The question was at which pressure the density of K2Te (antifluorite) reaches 3.11 g/cm³, to within 0.03 g/cm³. I've tried to answer it with PBEsol calculations in VASP 6.6.1. We can run at 0, 1, 2, 3 and 4 GPa, but not at anything in between or beyond those.

To begin with I did a run at 0 GPa and got 2.57 g/cm³. Because pressure raises the density, a value that is too low tells you which side of the range to search. I therefore went to 2 GPa and got 2.87 g/cm³. Fitting a straight line to the last two runs points to about 3.6 GPa. The run at 4 GPa, as close to that as the settings allow, gave 3.10 g/cm³. That falls within the tolerance, so no further runs were needed.